Entropy at 298 K across crystals that contain lead: search for a target value

The goal is an entropy at 298 K of 36.3 J/(K·mol of atoms), with a tolerance of 1.0 J/(K·mol of atoms). We go through 13 crystals that contain lead one at a time and calculate the entropy at 298 K with PBEsol in VASP. For each candidate, earlier calculations supply the mean nearest-neighbour distance, shown in the table that follows.

```
candidate     structure  mean nearest-neighbour distance (Å)
WPbO4            I4_1/a                                 1.93
LaAgPb2          P4/nmm                                 3.13
YZnPb      half-Heusler                                 2.88
PbAs2O6           P-31m                                 1.93
CdPb2S3           P-3m1                                 2.84
Mg3PbB            Pm-3m                                 2.51
LaPb3S4           Pm-3m                                 2.95
PtPb          NiAs type                                 2.79
CdPbTeSe            R3m                                 2.95
WMoPb2O8            I-4                                 1.92
Ca2Pb      antifluorite                                 3.26
PbBr2              Pnma                                 2.98
Nb6SnPb            Pm-3                                 2.68
```

The choice follows a trend in earlier results for crystals that contain lead: where the mean nearest-neighbour distance is larger, the entropy at 298 K is mostly higher as well. A calculation on CdPbTeSe opens the search and returns 50.3 J/(K·mol of atoms). Since the value is too high, the next choice is Mg3PbB, with a smaller mean nearest-neighbour distance of 2.51 Å. The calculation returns 33.5 J/(K·mol of atoms). A straight line through the last two results puts the target at a mean nearest-neighbour distance of about 2.58 Å. Of the remaining candidates, Nb6SnPb comes nearest (2.68 Å) and gives 35.9 J/(K·mol of atoms). With this result, the crystal matches the target, and the search finishes.